One candidate at a time, PBEsol calculations in the unnamed plane-wave code give the density of states near the Fermi level of 11 films with (110) faces that contain tungsten, with the aim of reaching 1.007 states/eV per atom within 0.020 states/eV per atom.

The table below collects the mean nearest-neighbour distance of the candidates, as found in earlier calculations.

| candidate | crystal structure | film | mean nearest-neighbour distance (Å) |
|---|---|---|---|
| Ni5Ru2W3(110) | – | 9 Å, Ru at the surface | 2.51 |
| NiW(110) | P4/mmm | 9.4 Å | 2.54 |
| WMoSi4(110) | Imma | 5.9 Å | 2.42 |
| Ti5Ru4W(110) | P4/mmm | 8.6 Å | 2.58 |
| Al4CuW(110) | Cmme | 6.7 Å | 2.53 |
| Mn2Ni5W3(110) | – | 9 Å, Mn at the surface | 2.52 |
| WMoN2(110) | Pmm2 | 9.1 Å | 2.09 |
| Ta5RuW4(110) | P4/mmm | 6.8 Å | 2.70 |
| Ni5Pt2W3(110) | – | 9 Å, Pt at the surface | 2.55 |
| W3SO5(110) | – | 10 Å, S at the surface | 2.00 |
| WO2(110) | – | 10 Å, O at the surface | 1.94 |

Among films with (110) faces that contain tungsten, a larger mean nearest-neighbour distance has mostly gone with a higher density of states near the Fermi level in earlier results, and the search uses this as a guide.

The first candidate is WO2(110), and its density of states near the Fermi level comes out as 0.353 states/eV per atom.

The result lies below the target. The next candidate therefore has a larger mean nearest-neighbour distance: Ti5Ru4W(110), at 2.58 Å, which gives 0.922 states/eV per atom.

The last two results, joined by a straight line, point to a mean nearest-neighbour distance of about 2.68 Å. Running Ta5RuW4(110) (2.70 Å), the nearest remaining, gives 1.004 states/eV per atom.

With this, the search has found the crystal it was looking for after three runs.